Worked exercise: from a list of 12 crystals of four elements, identify one with a minimum direct gap of 0.755 eV, give or take 0.100 eV. The calculations use PBE in VASP 6.6.1 and are done one by one.

The table below gives the volume per atom of each candidate, taken from earlier calculations.

<table>
<tr><th>candidate</th><th>volume per atom (Å³)</th></tr>
<tr><td>RbKHgO2 (I4mm)</td><td>24.4</td></tr>
<tr><td>Mg4HfGeO8 (P3m1)</td><td>11.9</td></tr>
<tr><td>ZnAlInO4 (R3m)</td><td>11.6</td></tr>
<tr><td>Sc3GaInN5 (R3m)</td><td>11.5</td></tr>
<tr><td>Sc2HfPbO6 (Pmn2_1)</td><td>12.7</td></tr>
<tr><td>MgMoPb2O6 (I4/m)</td><td>12.9</td></tr>
<tr><td>Mg2ZnAsP (P3m1)</td><td>19.5</td></tr>
<tr><td>Sc2AlGaO6 (R-3)</td><td>10.6</td></tr>
<tr><td>GaPb2SbO6 (P4/mmm)</td><td>13.0</td></tr>
<tr><td>LaAgTeS (P2_1/c)</td><td>25.7</td></tr>
<tr><td>RbPbI2Br (P4/mmm)</td><td>48.9</td></tr>
<tr><td>Al2In2AsP3 (Amm2)</td><td>24.1</td></tr>
</table>

For crystals of four elements, earlier results indicate that the minimum direct gap is mostly smaller where the volume per atom is larger. We let this steer the search. The first candidate is Mg4HfGeO8, whose minimum direct gap comes out at 3.378 eV. Too high, so a larger volume per atom is wanted. We take LaAgTeS (25.7 Å³), which yields 0.707 eV. This is the crystal that meets the target of 0.755 eV, and we stop after two runs.